## Search for a target density among crystals that contain iron

The search seeks, among 10 crystals that contain iron, one with a density of 12.2 g/cm³ to within 0.2 g/cm³, calculating each candidate in turn with PET-OMat-S in UPET. Known values of mean atomic mass for the candidates are as follows.

```
candidate   structure  mean atomic mass (u)
NbFeSn2O6        Pmm2                 48.22
FeAuPd6        P4/mmm                111.42
La3Al2FeO9     P4/mmm                 44.70
Fe3NiO4         Pm-3m                 36.28
FeNi3S8           R-3                 40.70
FePb2TeSe2       P3m1                125.96
CrFe10W            Cm                 66.19
AlFeCo2          Cmmm                 50.17
Fe2NiSn          Ama2                 72.27
AlFeO3            R32                 26.16
```

In earlier results for crystals that contain iron, those with a higher mean atomic mass mostly showed a higher density. Candidates are chosen with this in mind. Fe2NiSn is taken first and gives 8.8 g/cm³. Too low, so the search turns to a higher mean atomic mass, choosing FeAuPd6 (111.42 u), which gives 12.1 g/cm³. This crystal is therefore the one sought, and the search ends.